### Matching a target density within crystals that contain nitrogen

The task is to find, among 13 crystals that contain nitrogen, one with a density of 6.963 g/cm³, to within 0.400 g/cm³. Each candidate needs its own SevenNet-l3i5 calculation in SevenNet. The table gives the mean atomic mass, already known, for every candidate.

```
candidate    structure  mean atomic mass (u)
HfTiN          P-42_1m                 80.12
Ga3InN4           C2/m                 47.50
TaN            WC type                 97.48
GaAlN2             R3m                 31.18
GaAlN2          P4/mmm                 31.18
YScInN3           Imm2                 48.45
Si3Pb3N8           P-6                 58.42
TaN        zinc blende                 97.48
Ta2WN3             R32                 97.96
AlGa2N3          I-4m2                 34.74
Zr2SN2            Immm                 48.50
TaNb2N3           C2/m                 68.13
GeN2              Pa-3                 33.55
```

Earlier results for crystals that contain nitrogen show that a higher mean atomic mass mostly goes with a higher density. We use this to choose the next candidate. The first candidate is TaN (zinc blende), and its density comes out as 11.991 g/cm³. That is too high, so the next candidate has a lower mean atomic mass: Si3Pb3N8, with 58.42 u. It gives 6.772 g/cm³. That matches the target of 6.963 g/cm³, and the search ends after two runs.